## Finding the biaxial strain in its plane that gives ReWO6 (single layer) a chosen film height

We want the biaxial strain in its plane that brings the film height of ReWO6 (single layer) to 6.37 Å. A deviation of up to 0.01 Å is accepted. The runs use PBE, in VASP. We can only run the calculations at 0, +1.2, +2.4 and +4.8 %.

Run one, at +4.8 %, returns 6.16 Å.

Starting at an extreme setting gave a value that was too low. Only one direction is now open. The next run uses +2.4 % and returns 6.26 Å.

From the last two runs, a linear estimate gives roughly −0.2 %. The closest setting we can use is 0 %. There the value is 6.37 Å.

The result falls within the tolerance. No further runs are needed.